The aim is to find, among 15 crystals that contain boron, a crystal with a transverse speed of sound of 2.3 km/s, allowing 0.1 km/s. Calculations with PET-MAD-S 1.6 in UPET 0.3.1 are done for one candidate after another. Each candidate's volume per atom is known from earlier calculations. These values are shown below.

```
candidate         volume per atom (Å³)
Ga2BP3 (Imm2)                   16.977
LiBC5 (Amm2)                     8.812
Nb2BP (P6_3/mmc)                14.169
In2B3N5 (C2)                     9.267
InB3As4 (P-43m)                 17.102
Al5B2As5P2 (R3m)                19.634
InBSb2 (P-4m2)                  25.552
GaB2P3 (I-4m2)                  14.189
InBP2 (R3m)                     18.159
AlB2As3 (I-4m2)                 16.527
AlB2PN2 (I-4m2)                  9.388
GaBP2 (P3m1)                    15.730
B4SbAs3 (P-43m)                 14.786
HfB2 (P6/mmm)                    9.775
AlB2P3 (I-4m2)                  14.248
```

Earlier results for crystals that contain boron show that those with a larger volume per atom mostly have a lower transverse speed of sound. This trend guides the choice among the candidates.

1. We begin with In2B3N5, for which the calculation gives 4.2 km/s.
2. Being above the target, this result leads us to GaBP2, which has a larger volume per atom of 15.730 Å³. The calculation returns 4.6 km/s.
3. Contrary to the expected tendency, GaBP2 lies further from the target. The volume per atom alone does not decide the outcome, and we continue. Since the value is too high, we move to a crystal with a larger volume per atom, namely InBSb2 at 25.552 Å³. Its result is 2.3 km/s.

The search thus ends with this crystal, which matches the target of 2.3 km/s within the tolerance. In total it took three runs.